Biaxial strain in the (111) plane and the volume per atom of Pd3Sn (Cu3Au type)

The question addressed here is at which biaxial strain in the (111) plane the volume per atom of Pd3Sn (Cu3Au type) comes to 16.600 Å³ within 0.050 Å³. Calculations with r2SCAN in VASP provide the answer. Calculations are available only at the settings -3, -1.5, 0, +1.5 and +3 %.

Starting at 0 %, the calculation returns 16.093 Å³. The value obtained so far is too low. Since stretching a crystal usually gives it more volume, the next run uses +1.5 %, which gives 16.367 Å³. By a linear estimate through the last two points, the target lies at about +2.8 %. The next run therefore uses +3 % and gives 16.628 Å³. With the result inside the tolerance, the search is complete after three runs.